I looked for the biaxial strain in the (001) plane that brings the density of LaP (rock salt) to 4.886 g/cm³, within 0.020 g/cm³, using PBE in Quantum ESPRESSO and trying one setting after another. Runs are possible only at -2.4, -1.2, 0, +1.2 and +2.4 %, so that is the set of settings to choose from.

The first run, at 0 %, gave 5.087 g/cm³.

Since the value was too high and stretching a crystal usually lowers its density, the sensible next step was +2.4 %. It gave 4.890 g/cm³. Since this lies within the tolerance, the search was complete after two runs.